Which of 12 gallium vacancies has a defect formation energy of 1.9 eV, within 0.3 eV? We calculate the defect formation energy candidate by candidate with SevenNet-0 in SevenNet. Before the search starts, we list the outward shift of the neighbours of each candidate from earlier calculations.

| candidate | crystal structure | defect | mean outward shift of neighbours (Å) |
|---|---|---|---|
| AlGaCu2S4 | P-3m1 | Ga vacancy, cell of 31 atoms | 0.021 |
| Ga5SbAs4 | R3m | Ga vacancy (site 3 of 5), cell of 29 atoms | −0.333 |
| Al2Ga3N5 | Cm | Ga vacancy (site 1 of 3), cell of 29 atoms | 0.114 |
| Ga3InN4 | P3m1 | Ga vacancy (site 3 of 3), cell of 31 atoms | 0.278 |
| GaAlAs2 | P2/m | Ga vacancy, cell of 31 atoms | 0.254 |
| GaN | wurtzite | Ga vacancy, cell of 35 atoms | 0.152 |
| ScAl2GaO6 | R3 | Ga vacancy, cell of 39 atoms | 0.149 |
| GaInO3 | R3c | Ga vacancy, cell of 39 atoms | 0.184 |
| Ti2GaC | P6_3/mmc | Ga vacancy, cell of 31 atoms | 0.003 |
| Ga2In3As5 | Cm | Ga vacancy (site 2 of 2), cell of 29 atoms | −0.230 |
| Ga2Te2S | Cc | Ga vacancy (next to 1 S and 3 Te), cell of 39 atoms | −0.406 |
| Ga5Sb4As | R3m | Ga vacancy (site 5 of 5), cell of 29 atoms | −0.302 |

The choice follows a trend seen in earlier results for gallium vacancies. Those with a larger outward shift of the neighbours mostly also have a higher defect formation energy.

We start with the Ga vacancy in GaN. The calculation gives 7.2 eV. To lower the result, we pick the Ga vacancy in Ga2In3As5, whose outward shift of the neighbours is smaller at −0.230 Å. The calculation gives 1.9 eV. With its value inside the tolerance around the target of 1.9 eV, this crystal completes the search after two runs.